I want the pressure that brings the lattice parameter c of Sn (I4_1/amd) to 3.09 Å, within 0.01 Å, and I find it through PBE calculations in VASP 6.6.1. Calculations can be run at 0, 2, 4, 6 and 8 GPa, but not at values in between or beyond these.

My first run is at 0 GPa and gives 3.23 Å. At this point the result was too high. It is known that pressure usually shortens the lattice parameters, so the next run used 4 GPa and gave 3.15 Å.

The last step went the right way but not far enough, so I run further on at 8 GPa. It gives 3.09 Å. The search is complete after three runs, as the result falls within the tolerance.

I collect all of the runs in the following table, in the order in which they were made.

| pressure (GPa) | c (Å) |
|---|---|
| 0 | 3.23 |
| 4 | 3.15 |
| 8 | 3.09 |